## Finding the pressure at which CdS (wurtzite) reaches a target volume per atom

The question is at which pressure the volume per atom of CdS (wurtzite) reaches 24.0 Å³, within 0.1 Å³. This can be answered with calculations using r2SCAN in GPAW. The set of settings is fixed at 0, 1, 2, 3 and 4 GPa, and runs outside that set are not possible.

At 2 GPa the result is 24.6 Å³. So far the result is too high, and because pressure lowers the volume per atom, the search moves to 3 GPa. That run gives 24.2 Å³. The change was in the right direction, only too small. Continuing to 4 GPa gives 23.9 Å³. This result is close enough to 24.0 Å³, and the search ends after three runs.